The aim here is to find the biaxial strain in the (001) plane at which Hf2CN (P4/mmm) attains a volume per atom of 12.04 Å³, to within 0.02 Å³. The volume per atom is computed with PBE in SIESTA 5.4.2. Calculations are available only at the following settings: -2.4, -1.6, -0.8 and 0 %.

The search opens with a run at 0 %, which gives 12.19 Å³. The current value is too high, and the physics offers a clear guide here: stretching a crystal usually gives it more volume. Following this, the search turns to -1.6 %, where the value is 11.88 Å³.

A straight line through the last two runs reaches the target at about -0.77 %. The nearest available setting is -0.8 %, which gives 12.04 Å³. The value falls within the tolerance, and the search stops here, having used three runs.